For GaIn3Se4 (P3m1), we search for the biaxial strain in the (0001) plane that gives a minimum direct gap of 0.516 eV within 0.030 eV, using PBE+D3(BJ) in VASP 6.6.1. Runs exist only at the following settings: -2, -1, 0 and +1 %.

The first run, at 0 %, gives 0.323 eV. Too low, but one run leaves the direction unknown. We therefore run at +1 %, which yields 0.155 eV.

From a linear estimate through the last two points, the target lies near -1.1 %. We take -1 %, the nearest setting, and get 0.504 eV. The result is close enough to the target, and no further run is needed.